# Searching among crystals that contain mercury for a chosen density of states near the Fermi level

We look for a crystal with a density of states near the Fermi level of 0.464 states/eV per atom, within 0.020 states/eV per atom, among 10 crystals that contain mercury. Each candidate is calculated separately with SCAN, using GPAW. The calculations start from structures that had previously been relaxed with r2SCAN. For all candidates, the mean atomic mass is known in advance, as shown below.

| candidate | mean atomic mass (u) |
|---|---|
| ScHgF4 (R-3m) | 53.59 |
| HgTe (rock salt) | 164.09 |
| ZnHgSeS (P4/mmm) | 94.25 |
| HgPbSeS (P4/mmm) | 129.71 |
| HgZnTe2 (P4/mmm) | 130.29 |
| Hg2PCl (P3m1) | 116.90 |
| HgPtSi (half-Heusler) | 141.25 |
| Ca2HgH6 (I4/mmm) | 31.87 |
| Au2HgSnTe2S2 (Fmm2) | 129.07 |
| SrHg2As2 (P-3m1) | 127.73 |

Earlier results for crystals that contain mercury show that those with a higher mean atomic mass mostly have a higher density of states near the Fermi level. This trend guides the choice of the next candidate. We begin with HgTe, for which the calculation gives 0.581 states/eV per atom. As the result exceeds the target, we turn to a crystal with a lower mean atomic mass, namely HgPtSi (141.25 u), which yields 0.476 states/eV per atom. This crystal is therefore the one that was looked for, and the search ends here.